Which of 12 crystals of two elements has a density of 3.3 g/cm³, within 0.2 g/cm³? We calculate the density one candidate at a time with optPBE-vdW in VASP. The candidates and their mean atomic mass, which is known in advance, are as follows.

```
candidate	mean atomic mass (u)
PbSe (rock salt)	143.1
Al2O3 (R-3)	20.4
FeI2 (CdI2 type)	103.2
CdS (wurtzite)	72.2
MgO2 (Pa-3)	18.8
SnS2 (CdI2 type)	60.9
PbS (rock salt)	119.6
NiO (rock salt)	37.3
TiO2 (P4_2/mnm)	26.6
GaF (zinc blende)	44.4
InP (zinc blende)	72.9
GaP (zinc blende)	50.3
```

Earlier results give us a hint for crystals of two elements. Those whose mean atomic mass is higher mostly have a density that is higher, so we pick candidates with that in mind. First up is FeI2. Its density is 5.3 g/cm³. Too high. We move to GaP, whose mean atomic mass is lower at 50.3 u, and get 4.0 g/cm³. Drawing a straight line through the two latest results suggests a mean atomic mass of about 21.8 u. The closest remaining candidate is Al2O3 (20.4 u), which gives 3.7 g/cm³. That is too high, so the next candidate should have a lower mean atomic mass: MgO2, with 18.8 u. It gives 3.2 g/cm³. This is close enough, so the search ends with this crystal after four runs.